Which biaxial strain in the (10-10) plane gives Ni4CuAgSn2 (R-3m) the wanted strain normal to the plane

I looked for the biaxial strain in the (10-10) plane that gives Ni4CuAgSn2 (R-3m) a strain normal to the plane of 1.0 %, allowing 0.2 % either way. The calculations use MACE-MPA-0 in MACE. The available runs cover -1.5, -0.75, +0.75 and +1.5 % and nothing in between.

Starting at +1.5 %, I obtain −1.8 %. At this point the value was too low, and it is known that a crystal that is stretched in a plane usually gets thinner across it. Following that, I tried −0.75 %, which gave 1.1 %. This result meets the target within the tolerance, and two runs were enough.